This search looked among 12 crystals of space group P3m1 that contain sulfur for one with a band gap of 1.33 eV, within 0.06 eV, calculating one candidate after another with PBEsol in Quantum ESPRESSO. For all candidates the mean atomic mass was known in advance:

| candidate | mean atomic mass (u) |
|---|---|
| CdHg3TeS3 | 117.25 |
| Al2CS | 24.51 |
| Mg2Cd2SeS3 | 56.07 |
| Mg2HgSeS2 | 65.38 |
| Cd8SeS7 | 75.17 |
| HgBiS2 | 118.42 |
| Ti2WMoSe2S2 | 74.70 |
| Cd3TeS2 | 88.16 |
| MgZn2Cd3S6 | 57.05 |
| Mg6Cd2Se3S5 | 47.99 |
| Mg3Te2S | 60.03 |
| Ba2NiPtS6 | 72.08 |

Previous results for crystals of space group P3m1 that contain sulfur indicated that the band gap mostly fell as the mean atomic mass rose, those with a higher mean atomic mass having a smaller band gap. The search followed this.

The first candidate was CdHg3TeS3, with a band gap of 0.00 eV.

Since the value fell short of the target, Mg2HgSeS2, with its lower mean atomic mass of 65.38 u, was taken next, giving 0.61 eV.

Being too low, the result pointed to a lower mean atomic mass. Mg6Cd2Se3S5 (47.99 u) was calculated next and gave 1.32 eV.

This was the crystal that was sought, and the search stopped after three runs.